The aim here is a heat capacity at 300 K of 18.2 J/(K·mol of atoms) for YB2 (P6/mmm), to within 0.1 J/(K·mol of atoms), by adjusting the share of Y replaced by Zr. Each trial is a calculation with PBEsol in VASP 6.6.1. It helps to keep in mind that the calculations cover just 0, 25, 50, 75 and 100 %, and nothing beyond these settings.

Starting at 50 %, the calculation returns 17.1 J/(K·mol of atoms).
Since the result lies below the target and one run says nothing about the trend, a second run follows at 100 %. The result is 16.1 J/(K·mol of atoms).
That step moved the result away from the target. Turning around, we try 25 % and get 17.7 J/(K·mol of atoms).
The last two points, joined by a straight line, suggest about 2 %. So the next run is at 0 %, the nearest setting, with a result of 18.2 J/(K·mol of atoms).
The value now falls within the accepted range around the target, so the search is complete after four runs.